The goal is a crystal with a band gap of 2.303 eV. A deviation of up to 0.100 eV is accepted. There are 13 crystals that contain tin to choose from. We calculate them one by one with LDA in VASP 6.6.1. The geometries come from an earlier relaxation with PBE. The mean atomic mass of each candidate is already known. The table lists it.

| candidate | structure | mean atomic mass (u) |
|---|---|---|
| SnSiO4 | C222_1 | 35 |
| CsSn2Br5 | I4/mcm | 96 |
| Sr2ZrSnO6 | P4/mbm | 48 |
| TiSnPb2O6 | Pmm2 | 68 |
| Ti2FeNiSn2 | P-4m2 | 75 |
| ZrHfSn2O8 | Cmm2 | 53 |
| Si3SnO8 | Immm | 28 |
| Ge3SnTe3Se | Cm | 100 |
| Ba2Sn3PbO9 | P4/mmm | 65 |
| TiSnPb2O6 | R3m | 68 |
| Ni3Cu3Sn2 | R-3m | 76 |
| CaTi2SnO6 | P4/mmm | 35 |
| Ni2CuSn | Amm2 | 75 |

Among crystals that contain tin, earlier results link a higher mean atomic mass to a smaller band gap in most cases. This guides the search. The first candidate is TiSnPb2O6 (Pmm2). Its band gap comes out at 1.801 eV. The value falls short of the target. A lower mean atomic mass is called for. ZrHfSn2O8 has 53 u and gives 2.356 eV. This is the crystal that was sought.